The question was at which pressure the band gap of Si7Ge3 (Imm2) reaches 0.21 eV, within 0.01 eV. We answered it with PBEsol calculations in the unnamed code. Runs were only possible at 0, 2, 4 and 6 GPa.

The first run, at 4 GPa, gave 0.25 eV.

Because the value was too high and one run gave no direction, we made a second run at 6 GPa. It came out at 0.22 eV. With that, the target was met and the search was closed.